Question: at which biaxial strain in the (111) plane does the density of C (diamond) come to 3.444 g/cm³, within 0.006 g/cm³? I answer it with PET-OMat-S calculations in UPET. I have no settings other than -1, -0.5, 0, +0.5 and +1 % to work with.

I start at 0 %. It gives 3.496 g/cm³. Current result: too high. Because stretching a crystal usually lowers its density, the next setting is +1 %. It gives 3.431 g/cm³.

The target lies between the results at 0 % and +1 %, so I try +0.5 %. It gives 3.463 g/cm³. The search ends without a match. +0.5 % and +1 % are neighbouring settings whose results bracket 3.444 g/cm³, yet both miss the tolerance. I keep +1 % as the closest, at 3.431 g/cm³. Interpolating linearly, 3.444 g/cm³ would be reached at about +0.80 %.